Calculations with r2SCAN in the unnamed code are used to find out at which biaxial strain in the (001) plane the volume per atom of Pt (fcc) equals 15.155 Å³, within 0.020 Å³. Only the following settings are available for runs: -3, -1.5, 0, +1.5 and +3 %.

We begin at +3 % and obtain 15.478 Å³.

Because stretching a crystal usually gives it more volume, a result that is too high points toward 0 %. Running at 0 %, we obtain 15.291 Å³.

The linear estimate from the last two runs is about -2.2 %. The nearest setting we can use is -1.5 %, and it yields 15.167 Å³.

This result is close enough to the target of 15.155 Å³, and we stop here after three runs.